**Finding the pressure that gives GeO2 (rutile) a wanted lattice parameter a**

I ask at which pressure the lattice parameter a of GeO2 (rutile) reaches 4.37 Å, within 0.01 Å, and answer it with PET-OMat-S calculations in UPET 0.3.1. I can only run calculations at the following settings: 0, 5, 10 and 15 GPa.

The first run, at 0 GPa, gives 4.49 Å. Because pressure usually shortens the lattice parameters, a value that is too high tells me which side to search. I choose 5 GPa and obtain 4.44 Å.

A straight line through the last two runs reaches the target at about 12.0 GPa. The nearest setting available is 10 GPa, which gives 4.41 Å. A linear estimate from the last two runs puts the target near 16.7 GPa. I run at 15 GPa, the closest available setting, and get 4.37 Å. This meets the target of 4.37 Å within the tolerance, so no further run is needed.